Using PBE in CP2K, the band gap is calculated candidate by candidate until one of the 11 crystals that contain germanium comes within 0.070 eV of 1.501 eV. For the crystal structures, a prior relaxation with r2SCAN was used. The following table lists the known mean atomic mass of each candidate.

| candidate | structure | mean atomic mass (u) |
|---|---|---|
| PdPt3Si2Ge2 | Pm | 111.6 |
| ZrGeO4 | Pmmn | 38.0 |
| SiGeSnS6 | Cc | 45.8 |
| SiGeSn2O8 | P2/m | 38.8 |
| SiGeSn2O8 | Pm | 38.8 |
| TaWSi2Ge2 | P4mm | 94.4 |
| Pd6Si2Ge | P-62m | 85.3 |
| SiGe | P3m1 | 50.4 |
| Ge7C | P3m1 | 65.1 |
| ZrHfGe2O8 | C222 | 45.2 |
| Ti4Si3Ge | P2/m | 43.5 |

Within crystals that contain germanium, earlier results point to a smaller band gap for those with a higher mean atomic mass, in most cases. This serves as a guide in the search.

Starting with SiGe, the calculation gives 0.492 eV. That is too low, so a crystal with a lower mean atomic mass comes next: SiGeSn2O8 (P2/m), with 38.8 u. It gives 1.462 eV. That makes it the crystal sought, and the search stops after two runs.